We searched among 11 crystals that contain zinc for one with a volume per atom of 30.48 Å³, within 0.90 Å³, calculating the volume per atom with r2SCAN in VASP 6.6.1 for one candidate at a time. Each candidate's mean atomic mass was known beforehand and is given in the table below.

| candidate | structure | mean atomic mass (u) |
|---|---|---|
| MgZn3P2S | P4/mmm | 44.92 |
| Mg3Zn2CdSe6 | P3m1 | 65.83 |
| MgZn2N2 | P-3m1 | 36.62 |
| ZnGeN2 | R3m | 41.51 |
| ZnHg3Te4 | Amm2 | 147.19 |
| Zn4PbSe2S3 | I4mm | 72.28 |
| K4ZnAsP | R3m | 46.81 |
| Zn3HgTe4 | Cm | 113.39 |
| CaZn2 | P6/mmm | 56.95 |
| Na6ZnSe3S | P6_3mc | 42.94 |
| Zn2TeSe | Pmc2_1 | 84.33 |

For crystals that contain zinc, a higher mean atomic mass has mostly been found alongside a larger volume per atom in earlier results, which informed the order in which candidates were examined.

1. The initial calculation, for MgZn3P2S, gives 18.60 Å³.
2. As the value lies below the target, the search continued with Zn2TeSe, which has a higher mean atomic mass of 84.33 u and gives 25.55 Å³.
3. A straight line through the last two results puts the target at a mean atomic mass of about 112.29 u. Of the candidates left, Zn3HgTe4 comes nearest, with 113.39 u. It gives 30.21 Å³.

This crystal is therefore the one sought, and the search ended after three runs.